Screening crystals of four elements for a chosen basal-plane lattice thermal conductivity at 300 K

The question is which of 11 crystals of four elements has a basal-plane lattice thermal conductivity at 300 K of 35 W/(m K), within 2 W/(m K). The basal-plane lattice thermal conductivity at 300 K is calculated with r2SCAN in the unnamed code, one candidate at a time.

Already known for each candidate is the mean atomic mass, listed as follows.

```
candidate   structure  mean atomic mass (u)
Hg2GeSnAs4        I-4                   112
GaIn2As2P       I-4m2                    80
YSc2In2N5        R-3m                    48
AlGaIn2P4         R3m                    56
Cu2HgGeTe4      I-42m                   114
GaB2SbAs2        P3m1                    60
InGaZnO4          R3m                    45
CdAg2SiSe4      I-42m                    84
AlGaIn4P6        P3m1                    62
AlGaIn2As4        R3m                    78
AlGa3As2P2        R3m                    56
```

In crystals of four elements, as earlier results show, the basal-plane lattice thermal conductivity at 300 K mostly falls as the mean atomic mass rises, being lower where the mean atomic mass is higher, and the choice follows this.

The search starts with GaB2SbAs2, which gives 58 W/(m K). Too high. Moving to a higher mean atomic mass, the next candidate is CdAg2SiSe4 (84 u), which gives 1 W/(m K). Since the result is too low, AlGaIn4P6 is taken next, with its lower mean atomic mass of 62 u. It gives 36 W/(m K). The crystal sought is thus found, its value meeting the target of 35 W/(m K) within the tolerance.